The question is at which strain along [001] under uniaxial stress the volume per atom of Ir3Ge7 (Im-3m) reaches 16.55 Å³, within 0.01 Å³. I approached it with r2SCAN calculations in VASP 6.6.1. The available settings are limited to -1, -0.5, 0, +0.5 and +1 %, so the answer has to be taken from among these.

At −1 %, the calculation gives 16.43 Å³. Because stretching a crystal usually gives it more volume, and the current value is too low, the appropriate next step is 0 %. The run there gives 16.51 Å³. Linearly, the target would be reached at about +0.50 %. The nearest setting available is +0.5 %, and it yields 16.55 Å³. At +0.5 %, the result of 16.55 Å³ meets the target of 16.55 Å³. This took three runs.